We seek the pressure for which the lattice parameter c of Mg (hcp) equals 5.0796 Å within 0.0050 Å. The calculations are done with PBEsol using Quantum ESPRESSO 7.5. Runs were possible only at the settings 0, 0.5, 1 and 2 GPa.

The first run, at 0 GPa, gives 5.1691 Å. The result so far is too high. It is known that pressure usually shortens the lattice parameters. The next run therefore uses 0.5 GPa. It gives 5.1449 Å.

The last two runs suggest, on a straight line, a setting of about 1.85 GPa. The closest available choice is 2 GPa, which gives 5.0787 Å. The result is within the tolerance. No further runs are needed.